**Band gap of Ge2SeS (P2_1/m) as a function of number of layers**

For Ge2SeS (P2_1/m), the number of layers is to be found at which the band gap equals 1.27 eV to within 0.01 eV. The question is answered by calculations with r2SCAN, using GPAW. The structures used here were obtained beforehand by relaxation with rev-vdW-DF2. No settings other than 1, 2, 3 and 4 layers were considered in the calculations.

The value obtained in the first run, at 2 layers, is 1.40 eV. As the value is too high and a single run gives no direction, a further run at 1 layer is required. It gives 1.52 eV.

Since the last step was in the wrong direction, the next run is made at 4 layers, on the opposite side. It yields 1.27 eV. The deviation from the target is within the tolerance. The search was therefore closed.

For reference, all runs are collected below in the order in which they were performed.

| layers | band gap (eV) |
|---|---|
| 2 | 1.40 |
| 1 | 1.52 |
| 4 | 1.27 |